# Screening of crystals that contain indium for a target shear modulus

Using the unnamed code and r2SCAN, the shear modulus of 13 crystals that contain indium is calculated one candidate at a time until a value of 46 GPa within 3 GPa is found.

Earlier calculations give the formation energy of every candidate, as listed in the following table.

```json
[
  {"candidate": "InCuAg2", "structure": "I-4m2", "formation energy (eV/atom)": 0.03},
  {"candidate": "GaInAg2S4", "structure": "I-4", "formation energy (eV/atom)": -0.62},
  {"candidate": "Sc3InC", "structure": "Pm-3m", "formation energy (eV/atom)": -0.86},
  {"candidate": "In2CuSbSe2", "structure": "I-4m2", "formation energy (eV/atom)": -0.40},
  {"candidate": "La3InN", "structure": "Pm-3m", "formation energy (eV/atom)": -1.04},
  {"candidate": "Li2ScInO4", "structure": "I-4m2", "formation energy (eV/atom)": -2.58},
  {"candidate": "GaInS3", "structure": "R32", "formation energy (eV/atom)": -0.69},
  {"candidate": "In2HgTe4", "structure": "I-42m", "formation energy (eV/atom)": -0.41},
  {"candidate": "GaInAs2", "structure": "R3m", "formation energy (eV/atom)": -0.39},
  {"candidate": "YIn2N3", "structure": "P-3m1", "formation energy (eV/atom)": -0.61},
  {"candidate": "GaIn3Sb2As2", "structure": "Fmm2", "formation energy (eV/atom)": -0.29},
  {"candidate": "YGa2InO6", "structure": "P-3m1", "formation energy (eV/atom)": -2.46},
  {"candidate": "AlGaInP3", "structure": "P6_3mc", "formation energy (eV/atom)": -0.51}
]
```

The choice is guided by earlier results for crystals that contain indium, in which a higher formation energy mostly came with a lower shear modulus.

The shear modulus of In2HgTe4, taken first, comes out as 14 GPa.

As the last value lies below the target, La3InN, with a lower formation energy of −1.04 eV/atom, follows. It yields 45 GPa.

The target of 46 GPa is met, so this is the crystal that was looked for.